# Search among films with (010) faces that contain germanium for a target work function

To find which of 13 films with (010) faces that contain germanium reaches a work function of 4.62 eV within 0.03 eV, we ran PBE calculations in CP2K 2026.2, one candidate at a time. The table below lists the mean nearest-neighbour distance of each candidate, taken from earlier calculations.

```
candidate          crystal structure                    film  mean nearest-neighbour distance (Å)
Pt4Si3Ge3Sn2(010)                  –  8 Å, Pt at the surface                               2.4661
TiSiGe(010)                        –  9 Å, Ge at the surface                               2.6075
TiGe2(010)                      Fddd                   8.5 Å                               2.6169
Ti2PdSi2Ge(010)                    –  9 Å, Pd at the surface                               2.5790
Ga4Si3Ge3Sn2(010)                  –  8 Å, Ga at the surface                               2.5876
YGe(010)                        Cmcm                  10.8 Å                               2.8752
PtGe2(010)                      Pnnm                  15.5 Å                               2.5227
NiGe(010)                       Pnma                   8.7 Å                               2.3480
Pt2SiGe(010)                  P2_1/m                   5.5 Å                               2.4369
WMoSi2Ge2(010)                  Amm2                   7.0 Å                               2.5546
PdPtGe2(010)                  Pmn2_1                  11.4 Å                               2.5284
Ti2Ir2Si3Ge(010)                   –  9 Å, Ge at the surface                               2.4221
SiGeSn2(010)                       –  8 Å, Sn at the surface                               2.6030
```

Earlier results had shown that, for films with (010) faces that contain germanium, the mean nearest-neighbour distance and work function mostly move in opposite directions, a larger mean nearest-neighbour distance going with a smaller work function. This informed the choice.

The search began with TiGe2(010). Its work function was 4.51 eV. Since the result was too low, we chose SiGeSn2(010), with a smaller mean nearest-neighbour distance (2.6030 Å). Its result was 4.32 eV. The result for SiGeSn2(010) moved away from the target, against the rule of thumb, so the mean nearest-neighbour distance was not all that counted. The search went on. Since the result was too low, we chose PdPtGe2(010), with a smaller mean nearest-neighbour distance (2.5284 Å). Its result was 4.58 eV. Joining the last two results by a straight line gave a mean nearest-neighbour distance of about 2.5169 Å. We took PtGe2(010), the nearest remaining candidate at 2.5227 Å, and got 4.61 eV. This crystal met 4.62 eV, which ended the search after four runs.